The question is at which strain along [001] under uniaxial stress the band gap of SnSiO4 (Cmmm) reaches 2.17 eV, within 0.01 eV. Calculations with PBEsol in GPAW 26.7.0 answer it. The permitted settings are -1, -0.5, 0, +0.5 and +1 %. Runs at other settings are not possible.

At 0 % the result is 2.14 eV. The value is too low. One run gives no direction. The second run, at +0.5 %, yields 2.12 eV.

The step led away from the target. The next run is at -0.5 %. It gives 2.17 eV. This is close enough to the target. No further runs are needed.

The runs are summarized below. The rows follow the sequence of calculations.

```
strain (%)  band gap (eV)
0                    2.14
0.5                  2.12
-0.5                 2.17
```